## Target volume per atom for Ni3PdSi2Ge2 (Pm): search over biaxial strain in the (001) plane

For Ni3PdSi2Ge2 (Pm), the biaxial strain in the (001) plane is varied until the volume per atom comes to 13.53 Å³ within 0.01 Å³. Runs use UPET 0.3.1 with PET-OMat-S. Each run must use one of the following settings: -1.5, -1, -0.5 and 0 %.

Run 1 at 0 %: 13.64 Å³.

With the value too high, the search moves toward -0.5 % because stretching a crystal usually gives it more volume. That run gives 13.58 Å³.

From a straight line through the last two results, the target lies near -0.92 %. At -1 %, the closest available setting, the result is 13.53 Å³.

Result at -1 %: 13.53 Å³. This meets the target, and the search ends after three runs.